# Data on Ta3Si2Ge4 (C222): share of Ta replaced by Hf and the resulting mean nearest-neighbour distance

This section records a search for the share of Ta replaced by Hf that brings the mean nearest-neighbour distance of Ta3Si2Ge4 (C222) to 2.638 Å, with a tolerance of 0.004 Å. All runs use rev-vdW-DF2 in CP2K. Calculations are available only at the following settings: 0, 33.3, 66.7 and 100 %.

The first setting tried is 66.7 %, and the value there is 2.684 Å. That exceeds the target, but one point alone does not indicate which way to go. A second run at 0 % gives 2.628 Å. The results at 0 % and 66.7 % lie on either side of the target. A run at 33.3 %, between them, gives 2.650 Å. Here the search finishes with no setting inside the tolerance. The results for 0 % and 33.3 %, which sit next to each other among the available settings, bracket the target of 2.638 Å. The nearest result is that of 0 %, 2.628 Å, and a linear estimate puts the target at about 15 %.